Which of 10 sheets that contain iron comes to a maximum atomic spin moment of 3.313 μB, within 0.050 μB, was determined through successive LDA calculations in GPAW 26.7.0, one candidate per run. Before the calculations, the structures were relaxed with rev-vdW-DF2.

The table below lists the candidates together with their density of states near the Fermi level, taken from earlier calculations.

| candidate | form | DOS within 0.2 eV of the Fermi level (states/eV per atom) |
|---|---|---|
| FeClO | single layer | 1.2 |
| Fe2AsCl | 4 layers | 0.5 |
| Fe2AsI | single layer | 0.6 |
| VFeBr6 | 2 layers | 1.5 |
| FeTe | 4 layers | 0.8 |
| FeCl2 | 4 layers | 0.9 |
| MnFeP2S6 | single layer | 0.9 |
| VFe2Se4 | single layer | 0.9 |
| FeI2 | single layer | 1.3 |
| FeBr2 | 3 layers | 1.3 |

In earlier results for sheets that contain iron, the density of states near the Fermi level and the maximum atomic spin moment mostly rise together, and this relation guided which candidate came next.

A calculation for VFe2Se4, the first candidate, yields 2.140 μB. Too low a value calls for a higher density of states near the Fermi level, so VFeBr6, with 1.5 states/eV per atom, follows and gives 3.438 μB. The result lies above the target, and the search moves to a lower density of states near the Fermi level. For FeBr2 (1.3 states/eV per atom) the calculation yields 3.330 μB. Its result meets the target of 3.313 μB within the tolerance, which identifies it as the crystal sought.